We search for the biaxial strain in the (001) plane that brings the band gap of ZrGeO4 (I4_1/a) to 5.865 eV ± 0.040 eV, using DD-r2SCANH in VASP. Before these calculations, the structures were relaxed with r2SCAN. Runs are restricted to 0, +1.5, +3 and +4.5 %, with no intermediate settings possible.

At 0 %, the first calculation yields 6.695 eV. Since the first run, at the extreme setting, came out too high, the search can only move in one direction. +3 % comes next and gives 6.122 eV.

A straight line through the last two runs reaches the target at about +4.3 %. The nearest available setting is +4.5 %, which gives 5.850 eV. The tolerance is met, and the search concludes.